# Selecting from crystals that contain carbon by minimum direct gap

The question is which of 13 crystals that contain carbon reaches a minimum direct gap of 4.10 eV, with a tolerance of 0.20 eV. Candidates are calculated individually with LDA in GPAW. The calculations use geometries relaxed earlier with PBE.

For each candidate, the mean atomic mass is available in advance:

```
candidate,mean atomic mass (u)
CO2 (P6_222),14.7
Si5PbC6 (P31m),35.0
TiC (P6_3mc),29.9
Si4GeC5 (P3m1),24.5
Si2SnC3 (Imm2),35.2
CO2 (P4_12_12),14.7
Si2GeCO8 (P3),22.4
Si2SnC3 (P3m1),35.2
Si7SnC8 (P3m1),25.7
Na2CO3 (C2/m),17.7
Ti2Si3C5 (P3m1),24.0
SiCO4 (I-4),17.3
Si2CO6 (C222),18.2
```

The candidates are crystals that contain carbon. For such crystals that contain carbon, earlier results link a higher mean atomic mass with a smaller minimum direct gap in most cases. The choice relies on this link. The first calculation, for CO2 (P6_222), yields a minimum direct gap of 6.12 eV. To bring the value down, Si2GeCO8 is calculated next, with a higher mean atomic mass of 22.4 u. It yields 4.00 eV. This crystal meets the target, which ends the search.